Our task concerns TiB2 (P6/mmm). We look for the biaxial strain in the (0001) plane at which its basal-plane phonon-limited resistivity at 300 K is 4.4 μΩ cm, within 0.1 μΩ cm. The calculations use r2SCAN and run in the unnamed plane-wave code. Only the following settings can be chosen for a run: -4.5, -3, -1.5 and 0 %.

Our starting point is 0 %. There the calculation gives 6.4 μΩ cm. The first run sat at one end of the range of settings, and its result came out too high. That leaves settings on one side only. The next run, at -3 %, gives 4.7 μΩ cm. We moved in the right direction, but not far enough. The next run is further on, at -4.5 %. It gives 4.4 μΩ cm. The target is reached at -4.5 %. The calculated value there is 4.4 μΩ cm. We used three runs in total.